# A target substitution energy among ruthenium-doped crystals

Which of 10 ruthenium-doped crystals has a substitution energy of 2.34 eV, within 0.10 eV? We calculate the substitution energy for one candidate at a time, with PBE in the unnamed code.

For each candidate, earlier calculations provide the distance to the site's neighbours. We list these values below.

```
candidate,crystal structure,defect,mean distance to neighbours (Å)
FePd,R-3m,"Ru-doped, cell of 32 atoms",2.72
Pd2Pt,P-3m1,"Ru-doped, cell of 24 atoms",2.76
TaWN2,Pmm2,"Ru-doped, cell of 24 atoms",2.35
ScFeGe,P-62m,"Ru-doped, cell of 27 atoms",2.63
TiCoNiSi6,P3m1,"Ru-doped, cell of 36 atoms",2.41
TiNbCo4,F-43m,"Ru-doped, cell of 24 atoms",2.43
Ti2Br3Cl3,–,"Ru-doped, sheet, cell of 32 atoms",2.47
Co3Mo,P6_3/mmc,"Ru-doped, cell of 24 atoms",2.57
Os,hcp,"Ru-doped, cell of 36 atoms",2.72
FeCo3B2,Fmm2,"Ru-doped, cell of 36 atoms",2.51
```

We draw on earlier results for ruthenium-doped crystals. In these, a larger distance to the site's neighbours mostly means a lower substitution energy. That steers the choice.

We start with Ru-doped FeCo3B2. The result is 0.64 eV.

We need a higher value, so we move to a smaller distance to the site's neighbours. Ru-doped TiCoNiSi6 has 2.41 Å and gives 0.79 eV.

The result lies below the target. The next candidate needs a smaller distance to the site's neighbours. We take Ru-doped TaWN2 (2.35 Å) and get 2.63 eV.

The search ends here without a match. The results so far and the search rule place the wanted distance to the site's neighbours between 2.35 Å and 2.41 Å. No untried candidate falls in that range. The closest result is that of Ru-doped TaWN2, with 2.63 eV.